The aim is to find, among 11 crystals of space group Pmm2, one whose minimum direct gap comes to 1.32 eV, within 0.10 eV. I ran PBEsol in VASP for one candidate at a time. Each candidate's volume per atom is known from earlier calculations and is given in the following table.

\begin{tabular}{lr}
\hline
candidate & volume per atom (Å³) \\
\hline
NaLaZr2O6 & 13.91 \\
MgHgTeSe & 30.61 \\
NaYZr2O6 & 14.61 \\
Al3InAs2P2 & 22.82 \\
CaTi2SnO6 & 12.89 \\
Ca2HfSnO6 & 13.43 \\
KScTeS & 35.93 \\
Li2HfPbSe4 & 22.86 \\
Al3GaSbAs3 & 24.39 \\
LaVPb2O6 & 16.43 \\
CsGeI2Cl & 37.64 \\
\hline
\end{tabular}

For crystals of space group Pmm2, the earlier data suggest a pattern: the volume per atom and the minimum direct gap mostly move in opposite directions. So when I needed a smaller minimum direct gap, I looked at candidates with a larger volume per atom. I started with Li2HfPbSe4, whose minimum direct gap came out as 0.59 eV. That is too low, so I moved to a crystal with a smaller volume per atom: LaVPb2O6, at 16.43 Å³. It gave 1.37 eV. The value is close enough to 1.32 eV, so this crystal is the one I wanted, found after two runs.